We want to know the share of N replaced by C for which the volume per atom of NbN (NiAs type) comes to 10.854 Å³ within 0.020 Å³. Calculations with PBE, carried out in CP2K 2026.2, will tell us. Keep in mind that runs are available only at 0, 33.3, 66.7, 83.3 and 100 %, so the answer has to be one of these values.

The first calculation, at 33.3 %, yields 10.982 Å³. The value lies above the target. Since one run does not show the direction, we try 83.3 % next, which gives 11.254 Å³. A straight line through the last two runs reaches the target at about 10 %. The nearest available setting is 0 %, and it gives 10.847 Å³. This is close enough to 10.854 Å³, so the answer is 0 %, where we obtain 10.847 Å³. The search took three runs.

For reference, all of these runs are collected in the following table in the order they were made.

\begin{tabular}{lr}
\hline
share replaced (\%) & volume per atom (Å³) \\
\hline
33.3 & 10.982 \\
83.3 & 11.254 \\
0 & 10.847 \\
\hline
\end{tabular}